At which share of In replaced by Ga does the lattice parameter b of In5Sb3P2 (Imm2) reach 22.247 Å, within 0.080 Å? This section answers the question with r2SCAN calculations in VASP. Calculations are available only at 0, 20, 60, 80 and 100 %.

The initial run is made at 100 % and gives 20.665 Å. A value that is too low at the extreme setting of the range leaves only one direction open. The search continued with 80 % and obtained 21.045 Å. A straight line through the previous two results crosses the target at about 17 %. Taking the nearest available setting, 20 %, yields 22.015 Å. From a linear estimate through the last two points, the target lies at about 6 %. The next run therefore uses 0 % and gives 22.230 Å. The value falls within the tolerance, which ends the search after four runs.

For reference, the runs described above are listed below in the sequence in which they were made.

| share replaced (%) | b (Å) |
|---|---|
| 100 | 20.665 |
| 80 | 21.045 |
| 20 | 22.015 |
| 0 | 22.230 |